## Searching among crystals of the Cu3Au type for a crystal with a chosen bulk modulus

The aim is to find which of 11 crystals of the Cu3Au type has a bulk modulus of 112 GPa, within 7 GPa, calculating one candidate at a time with r2SCAN in VASP 6.6.1. Listed here is volume per atom for the candidates, as found in earlier calculations.

```
candidate  volume per atom (Å³)
Mg3Sn                    21.985
Mg3Ni                    17.310
ZrAl3                    17.009
NiAu3                    15.815
Ni3Si                    10.409
Pt3Pb                    17.200
Ni3Sn                    12.553
NbCo3                    11.793
YAu3                     20.247
AlCu3                    12.111
Ni3Ge                    11.057
```

Guiding the choice is a rule from earlier results for crystals of the Cu3Au type: as volume per atom rises, bulk modulus mostly falls.

For the first candidate, Mg3Sn, the bulk modulus comes out at 49 GPa.

Too low. Next is Pt3Pb, whose volume per atom of 17.200 Å³ is smaller, with a result of 195 GPa.

From the last two results, a straight line points to a volume per atom of about 19.920 Å³. Closest to that is YAu3, with 20.247 Å³, which gives 109 GPa.

This crystal is the one that was looked for, and the search ends here.